Finding the biaxial strain in the (100) plane that gives In3Se2S (Cm) the wanted volume per atom

The question is at which biaxial strain in the (100) plane the volume per atom of In3Se2S (Cm) reaches 27.910 Å³, within 0.060 Å³. We answer it with PBE+D3(BJ) calculations in VASP. Runs exist for -1, 0, +1 and +2 %. Those are the only settings we can pick from.

At +1 %, the first calculation comes out at 28.695 Å³. The current value is too high. It is known that stretching a crystal usually gives it more volume. Following that, the next setting is 0 %, with a result of 28.297 Å³.

If we draw a straight line through the last two runs, it reaches the target at about −1.0 %. The nearest setting we can use is −1 %, and that gives 27.914 Å³. That is within the tolerance, so the search ends here, after three runs.